My target is a minimum direct gap of 4.716 eV for Li2TaPO6 (P4/m), with a tolerance of 0.010 eV. I vary the pressure and calculate each setting with HSE06@PBE in GPAW. The crystal structures used here had already been relaxed with PBE before I ran these calculations. For this question I am limited to the settings 0, 2, 4 and 8 GPa, and I cannot place runs between them.

I started at 4 GPa, which gives 4.741 eV.

That is too high, but from one run I cannot yet say which way the setting should change. A second run at 0 GPa gives 4.630 eV.

With the target bracketed by 0 GPa and 4 GPa, I chose 2 GPa between them. The result is 4.686 eV.

The results for 2 GPa and 4 GPa, two neighbouring settings, bracket the target of 4.716 eV, but both are outside the tolerance, so the search ends without a match. My closest result is 4.741 eV, for 4 GPa. A straight line between the two results meets the target at about 3.1 GPa.